# Tuning the density of ZrNbCN (R3m) by strain along [11-20] under uniaxial stress

To find the strain along [11-20] under uniaxial stress at which the density of ZrNbCN (R3m) comes to 7.386 g/cm³ within 0.005 g/cm³, we ran PET-MAD-S 1.6 calculations in UPET 0.3.1. Calculations could be set up at 0, +1, +2 and +3 % and at no other settings.

The first run, at +1 %, gave 7.351 g/cm³.

Because stretching a crystal usually lowers its density and the last result was too low, the next setting followed directly: 0 %. Its run gave 7.383 g/cm³. That result met the target of 7.386 g/cm³, and no further runs were made.